Task: find the biaxial strain in the (001) plane at which AgCl (rock salt) has a static permittivity of 11.36 (tolerance 0.01). Method: LDA, in VASP 6.6.1. Given: calculations can be carried out at -1, 0, +1 and +2 % and at no intermediate or further setting.

Run 1 (0 %): 11.38. Above the target, with no direction known from a single run. Run 2, at -1 %: 11.36. This is within the tolerance, and the search ends.